Among 12 crystals that contain fluorine, the aim is to find one with a volume per atom of 19.35 Å³, within 0.40 Å³, by calculating the volume per atom with PBE in the unnamed code for one candidate after another. Listed below is the mean atomic mass of every candidate, which is known in advance.

| candidate | mean atomic mass (u) |
|---|---|
| La4Sb2BrClF4 (Pmm2) | 82.54 |
| SrF2 (fluorite) | 41.87 |
| CaLiF3 (cubic perovskite) | 20.80 |
| MnGa2FeF10 (C2/m) | 31.44 |
| Na4CrPtF12 (R-3m) | 31.50 |
| K2SiF6 (Fm-3m) | 24.47 |
| RbF (rock salt) | 52.23 |
| CsTlSnF6 (P3m1) | 63.33 |
| Na2MnFeF6 (C2/m) | 27.08 |
| NaF (rock salt) | 20.99 |
| BaCa3Cl4F4 (I4mm) | 39.61 |
| MgHgH3F (Amm2) | 41.15 |

For crystals that contain fluorine, earlier results indicate that the volume per atom is mostly larger where the mean atomic mass is higher. The search uses this as a guide. First comes NaF, with a volume per atom of 12.99 Å³. The value falls short, so the choice falls on a higher mean atomic mass: RbF (52.23 u) yields 23.68 Å³. On a straight line through the two latest results, the target lies near a mean atomic mass of 39.58 u. Among the remaining candidates, BaCa3Cl4F4 (39.61 u) is closest and yields 19.56 Å³. Since this is within the tolerance of the target value, this crystal is the one that was looked for, found after three runs.